Our task is to find the strain along [100] under uniaxial stress at which TiSiO4 (Cmmm) has a maximum zone-centre phonon frequency without LO shift of 821.7 cm⁻¹, within 0.5 cm⁻¹. Calculations with PBE, run in VASP, will answer it. Only the settings 0, +0.8, +1.6 and +2.4 % are open to calculation, and no values in between can be tried.

We begin at 0 % and obtain 826.5 cm⁻¹. Starting at an end of the range gave a value that was too high. That leaves a single direction to search in, and the next choice is +1.6 %. It yields 818.6 cm⁻¹. A straight line through the last two runs reaches the target at about +0.97 %. The nearest setting available is +0.8 %, which gives 822.0 cm⁻¹. This meets the tolerance, and no further runs are needed.